Selection by ionisation energy within films with (100) faces

This section reports on a search among 8 films with (100) faces for one with an ionisation energy of 4.78 eV, with a tolerance of 0.04 eV. Each candidate is calculated in turn with PBE in Quantum ESPRESSO. Earlier calculations give the following values of the band gap for the candidates.

```
candidate	crystal structure	film	band gap (eV)
Al3AsP2(100)	Pmn2_1	9.9 Å	1.0
In5Sb4As(100)	I-4m2	4.7 Å	0.8
MgSiN2(100)	Pna2_1	8.0 Å	2.1
Ga3In2P5(100)	Imm2	8.0 Å	1.4
Sr2ZrHfO6(100)	I4/m	8.7 Å	3.6
Si2Sn(100)	C2/m	12.3 Å, H-capped	0.6
BaGaCuP2(100)	I-4m2	4.0 Å	0.5
In2TeS(100)	Pmn2_1	4.3 Å	1.1
```

Among films with (100) faces, earlier results indicate that a larger band gap mostly goes with a higher ionisation energy. The selection of candidates is guided accordingly.

1. The search started from In2TeS(100), for which the calculated ionisation energy is 5.49 eV.
2. The result lies above the target. Accordingly, BaGaCuP2(100) was selected, whose band gap of 0.5 eV is smaller. Its calculation yielded 3.84 eV.
3. A straight line through the last two results places the target at a band gap of about 0.8 eV. Of the remaining candidates, In5Sb4As(100) comes nearest, at 0.8 eV, and it gave 4.81 eV.

The result matches the target of 4.78 eV, so this is the crystal that was looked for.